A search of crystals of space group P3m1 for a specified mean nearest-neighbour distance

Among 12 crystals of space group P3m1, one is sought whose mean nearest-neighbour distance equals 2.742 Å within 0.030 Å. The candidates are calculated one after the other with PET-OMat-S in UPET 0.3.1. Already known for all candidates is the mean atomic mass, listed in the table below.

<table>
<tr><th>candidate</th><th>mean atomic mass (u)</th></tr>
<tr><td>Al3NiCu</td><td>40.6</td></tr>
<tr><td>Si3Ge5Sn3C</td><td>68.0</td></tr>
<tr><td>AlGa2N3</td><td>34.7</td></tr>
<tr><td>SiC3</td><td>16.0</td></tr>
<tr><td>InCoAu2Sn</td><td>137.3</td></tr>
<tr><td>Co5NiAg6</td><td>83.4</td></tr>
<tr><td>Zn3HgSeS3</td><td>71.5</td></tr>
<tr><td>Co6Ni5Rh</td><td>62.5</td></tr>
<tr><td>MoSnPbC</td><td>108.5</td></tr>
<tr><td>LuAl3N4</td><td>39.0</td></tr>
<tr><td>NiCuRh</td><td>75.0</td></tr>
<tr><td>NiCuSe2</td><td>70.0</td></tr>
</table>

Since earlier results for crystals of space group P3m1 show that a higher mean atomic mass mostly accompanies a larger mean nearest-neighbour distance, this relation serves as a guide in choosing among the candidates.

For Si3Ge5Sn3C, the first candidate, the calculation gives 2.399 Å.

The value is too low. Taking MoSnPbC next, whose mean atomic mass is 108.5 u and thus higher, gives 2.263 Å.

The value for MoSnPbC departs from the target, contrary to expectation from the mean atomic mass. Other factors evidently play a part. The search proceeds. To raise the result, the search moves to a higher mean atomic mass: InCoAu2Sn, with 137.3 u, gives 2.753 Å.

The search is thus complete: this crystal meets the requirement within the tolerance.